Screening crystals of space group Amm2 that contain tin for a chosen density

With r2SCAN in the unnamed code, the density of 13 crystals of space group Amm2 that contain tin is calculated in turn to find one within 0.300 g/cm³ of 11.712 g/cm³. The mean atomic mass of each candidate is already known:

```
candidate    mean atomic mass (u)
NiCu2Sn                     76.12
CaMg5GeSnO2                 38.49
NbSn2BiO6                   63.53
Ba2TiSnO6                   53.72
SnP2H5CI3                   48.20
Sr5CaGeSnO2                 70.15
SrHf2SnO6                   65.93
Si3Ge4Sn                    61.69
SrTi2SnO6                   39.81
Cu3Au3Sn2                  127.37
Cu2AuSn                    110.69
SnPN3                       38.34
Si3Ge3SnC                   54.11
```

In earlier results for crystals of space group Amm2 that contain tin, mean atomic mass and density mostly rise together, a higher mean atomic mass coming with a higher density. The next candidate is chosen accordingly.

The search starts with Ba2TiSnO6: 6.549 g/cm³. Too low. Moving to a higher mean atomic mass, the next candidate is NiCu2Sn (76.12 u), which yields 9.404 g/cm³. That is too low, so a crystal with a higher mean atomic mass comes next: Cu2AuSn, with 110.69 u. It gives 11.502 g/cm³. That meets the target of 11.712 g/cm³, and the search stops after three runs.